We are given 10 films that contain selenium and need one with an ionisation energy of 5.80 eV, to within 0.06 eV. Candidates are calculated one by one using PBE+D3(BJ) in CP2K 2026.2.

The mean nearest-neighbour distance of each candidate is known from earlier calculations and is listed in the table below.

```
candidate,crystal structure,film,mean nearest-neighbour distance (Å)
AlAgSeS(010),Cc,8.3 Å,2.358
BiSb3Te4Se2(010),Cm,4.2 Å,2.736
Ga2Se3(010),Cc,5.8 Å,2.377
ZnCdTeSe(110),–,"9 Å, Se at the surface",2.553
Hg2TeSe(110),Pmc2_1,7.8 Å,2.683
LaBiSe2O(101),P4/nmm,7.9 Å,2.550
Rb2Se(111),antifluorite,9.2 Å,3.489
CdSe(10-10),wurtzite,11.2 Å,2.622
ZnCdSeS(11-20),R3m,8.1 Å,2.388
RbLuSe2(11-20),R-3m,4.2 Å,2.899
```

For films that contain selenium, a larger mean nearest-neighbour distance mostly goes with a lower ionisation energy, as earlier results show. We use this to choose.

We begin with Ga2Se3(010) and obtain 5.36 eV.

Too low, then. Next is AlAgSeS(010), whose mean nearest-neighbour distance of 2.358 Å is smaller, and it yields 5.83 eV.

This is the crystal we were looking for, so the search ends.